At which strain along [0001] under uniaxial stress does the mean nearest-neighbour distance of ZrSiC2 (R3m) reach 1.983 Å, within 0.001 Å? Calculations with PBEsol in SIESTA 5.4.2 can answer this. Runs were possible at a fixed set of settings only. These were 0, +0.75, +1.5 and +2.25 %.

At 0 %, the calculation gives 1.979 Å. It is known that stretching a crystal usually moves its atoms apart. With the value too low, the search turns to +0.75 %. The result there is 1.983 Å. This is close enough. At +0.75 %, the value is 1.983 Å. The search took two runs.